Tuning the volume per atom of Ti2TaNbSi4 (Pmmm) by biaxial strain in the (010) plane

At what biaxial strain in the (010) plane is the volume per atom of Ti2TaNbSi4 (Pmmm) equal to 14.797 Å³, within 0.030 Å³? We answer with PET-OMAD-S runs in UPET. Runs are possible only at -1.6, -0.8, 0, +0.8 and +1.6 %.

Start at -0.8 %: the result is 14.848 Å³. The value is too high. We know that stretching a crystal usually gives it more volume, so -1.6 % is the setting to try, and it yields 14.705 Å³. The target 14.797 Å³ falls between the results for the adjacent settings -1.6 % and -0.8 %, and neither lies within the tolerance. The closest result is 14.848 Å³, for -0.8 %. A linear estimate gives about -1.09 %.